### Search over pressure for the target Debye temperature of Ga2CdS4 (I-4)

The question is which pressure gives Ga2CdS4 (I-4) a Debye temperature of 279.15 K, within 0.60 K. It was answered by calculations with PET-OMAD-S in UPET. Bear in mind that we can only look at 0, 1.5, 3 and 6 GPa, since those are the settings for which runs can be done here.

A first calculation at 0 GPa yields 277.25 K.

The first run sat at one end of the available settings and its value came out too low. That leaves only the settings on one side, so the next run uses 1.5 GPa, which gives 280.29 K. No setting reaches the target within the tolerance. The target of 279.15 K lies between the results for 0 GPa and 1.5 GPa, which are neighbours, but neither is close enough. The nearer one is 1.5 GPa, with 280.29 K. A straight line between the two results would hit the target at about 0.9 GPa.